At which strain along [100] under uniaxial stress does the transverse strain of AlCuTe2 (I-42d) come to 0.3 %, within 0.1 %? We settle this by calculations with PBEsol in VASP. Calculations are available only at the following settings: -1.6, -0.8, +0.8 and +1.6 %.

The search opens with a run at +1.6 %, which gives -0.6 %.
The value so far is too low. Since a crystal that is stretched in one direction usually shrinks across it, the next setting to try is +0.8 %, which gives -0.3 %.
Following a straight line through the previous two results leads to about -0.80 %, so the next run is at -0.8 %. It gives 0.3 %.
This is close enough to 0.3 % to end the search, which took three runs in total.